This search aimed to find, among 8 crystals with the cubic perovskite structure, one whose bulk modulus came within 6 GPa of 176 GPa. Each candidate was calculated in turn with PBE using Quantum ESPRESSO. Earlier calculations had provided the formation energy for every candidate. These values are given in the following table.

\begin{tabular}{lr}
\hline
candidate & formation energy (eV/atom) \\
\hline
SrNbO3 & -2.84 \\
CsPbI3 & -1.14 \\
NbPbO3 & -1.99 \\
GeSnO3 & -0.92 \\
CsPbCl3 & -1.58 \\
LaAlO3 & -3.27 \\
CsPbBr3 & -1.40 \\
CsPbF3 & -2.52 \\
\hline
\end{tabular}

Earlier results for crystals with the cubic perovskite structure showed that those with a higher formation energy mostly had a lower bulk modulus, and this guided the choice of candidates.

For the first candidate, CsPbCl3, the calculation gave a bulk modulus of 22 GPa. The value fell short of the target, and LaAlO3, whose formation energy of -3.27 eV/atom was lower, was calculated next. It gave 193 GPa. From the last two results, a straight line suggested a formation energy of about -3.10 eV/atom. Among those left, SrNbO3 was nearest at -2.84 eV/atom, and its result was 174 GPa. It was thus the crystal the search had aimed at, and no further candidates were examined.